For ReO3 (ReO3 type), the biaxial strain in the (110) plane required to bring the density to 7.101 g/cm³, within 0.006 g/cm³, was established by a series of PET-OMat-S calculations with UPET. The search is limited to the values 0, +0.5, +1 and +1.5 %, at which calculations can be performed.

The search was started at 0 %, where 7.140 g/cm³ was found. The value obtained so far was too high. Since stretching a crystal usually lowers its density, the search moved to +0.5 %, which gave 7.098 g/cm³. The deviation from the target of 7.101 g/cm³ is smaller than the tolerance, and the search was stopped at this point.